Here's the question. We have 17 films with (11-20) faces. Which one has an ionisation energy of 5.9 eV, within 0.1 eV? We calculate the ionisation energy with r2SCAN+D3(BJ) in the unnamed plane-wave code, one candidate at a time.

Here is what earlier calculations give for the band gap of each candidate.

```
candidate	crystal structure	film	band gap (eV)
MgZn2N2(11-20)	P-3m1	6.6 Å	1.021
LiSbO3(11-20)	R-3	7.8 Å	2.692
Zn2BeTeSe2(11-20)	P3m1	6.0 Å	2.200
ScGaCu2O4(11-20)	P-3m1	7.7 Å	1.246
CaRu2O6(11-20)	P-31m	10.4 Å	0.277
InGaZnO4(11-20)	R3m	6.6 Å	2.128
ScInN2(11-20)	R-3m	14.8 Å	0.818
Al2SbP(11-20)	R3m	10.3 Å	0.738
AlN(11-20)	P6_3/mmc	6.6 Å	2.617
KYS2(11-20)	R-3m	4.1 Å	3.559
Al2InAsN2(11-20)	P3m1	7.0 Å	0.372
LiTaO3(11-20)	R3c	7.7 Å	3.591
ZnGeO3(11-20)	R-3	7.5 Å	2.615
GaInS3(11-20)	R3c	6.4 Å	1.655
ScInCu2O4(11-20)	P-3m1	4.9 Å	0.676
Y2ScAlO6(11-20)	P-6m2	5.3 Å	3.460
NaAuSe(11-20)	P6_3/mmc	4.4 Å	1.089
```

In films with (11-20) faces, earlier results link the two. A larger band gap mostly means a higher ionisation energy. We let that steer the choice.

The first run is MgZn2N2(11-20), and it gives 4.6 eV. The value is too low, so we move to a larger band gap. We take Zn2BeTeSe2(11-20) (2.200 eV) and get 5.9 eV. That is close enough to 5.9 eV. We are done after two runs.